**ZrMoN2 (P-3m1): finding the biaxial strain in the (0001) plane that gives the wanted mean nearest-neighbour distance**

We calculate the mean nearest-neighbour distance of ZrMoN2 (P-3m1) with PBE in Quantum ESPRESSO 7.5 at several values of the biaxial strain in the (0001) plane, and stop when it reaches 2.2137 Å within 0.0020 Å. At present the workflow accepts just the settings -4.5, -3, -1.5 and 0 %.

At 0 %, the first calculation yields 2.2287 Å.

The current value is too high, and stretching a crystal usually moves its atoms apart. The next run therefore uses -3 % and returns 2.2000 Å.

A straight line through the last two runs reaches the target at about -1.6 %. The nearest available setting is -1.5 %, and it gives 2.2141 Å.

That meets the tolerance, and the search for 2.2137 Å ends here.